The task is to find the pressure at which SnAs (rock salt) has a Fermi velocity of 14.808 ×10⁵ m/s, to within 0.030 ×10⁵ m/s. Calculations with WC, run in GPAW, are used for this. The admissible settings are 0, 1.5, 3 and 4.5 GPa, and no values between them are computed.

At 1.5 GPa, the starting point, the result is 15.013 ×10⁵ m/s. The value is too high. To learn which way it moves, a second run is made at 0 GPa, and the result is 14.818 ×10⁵ m/s. This is within the tolerance, so the search ends.